Calculations with PBEsol in the unnamed code, carried out for one candidate at a time, are used to find which of 13 crystals of space group P2_1/m has a maximum zone-centre phonon frequency without LO shift of 335.98 cm⁻¹ within 30.00 cm⁻¹.

From earlier calculations, the candidates have the following values of mean nearest-neighbour distance.

| candidate | mean nearest-neighbour distance (Å) |
|---|---|
| Hf2GeN4 | 1.94 |
| SiGeSn2 | 2.50 |
| Sb4SeS5 | 2.55 |
| HfTiO4 | 1.88 |
| PbSO3 | 1.75 |
| La2Si2O7 | 1.76 |
| AgMo | 2.63 |
| Ti2SiGe | 2.50 |
| Sn3P2N2 | 2.18 |
| SiGeSnN4 | 1.81 |
| NaHO | 1.42 |
| ZrInAgTe3 | 2.89 |
| CdSO3 | 1.69 |

For crystals of space group P2_1/m, previous results show a lower maximum zone-centre phonon frequency without LO shift in most cases where the mean nearest-neighbour distance is larger. This relation directs the search.

1. The search begins with Sn3P2N2, whose maximum zone-centre phonon frequency without LO shift comes out as 757.92 cm⁻¹.
2. This is too high, so a crystal with a larger mean nearest-neighbour distance is taken next: SiGeSn2, whose mean nearest-neighbour distance is 2.50 Å. It gives 364.76 cm⁻¹.

With its result inside the tolerance, this crystal is the one sought, and no further candidates are examined.